This entry records the search for a crystal, among 11 crystals of three elements, with a maximum zone-centre phonon frequency without LO shift of 350.0 cm⁻¹, within 20.0 cm⁻¹. The maximum zone-centre phonon frequency without LO shift is calculated with PET-MAD-S 1.6 in UPET, one candidate at a time.

The table below gives the known mean atomic mass for every candidate.

```
candidate  structure  mean atomic mass (u)
Ga3P2N          P3m1                  47.5
CdCu6Cl8       Fm-3m                  51.8
BaCdF4          R-3m                  54.3
HfTi2C3       I4/mmm                  51.7
Zn2Ga5Ge        P3m1                  69.0
Ga2In3As5       Imm2                  85.9
MgZnO2           R3m                  30.4
ZnRh2Ge3        Fmm2                  81.5
Hg4Te3Se       P-4m2                 158.0
ScAgC2        P4/nmm                  44.2
Ti2AlRu         P3m1                  55.9
```

The search is guided by earlier results for crystals of three elements: in these, a higher mean atomic mass is mostly accompanied by a lower maximum zone-centre phonon frequency without LO shift.

The search begins with Zn2Ga5Ge, for which the calculated maximum zone-centre phonon frequency without LO shift is 249.1 cm⁻¹. This lies below the target. With its lower mean atomic mass of 55.9 u, Ti2AlRu is calculated next and gives 349.9 cm⁻¹. This lies within the tolerance around the target of 350.0 cm⁻¹, so this crystal is the one sought. The search required two runs.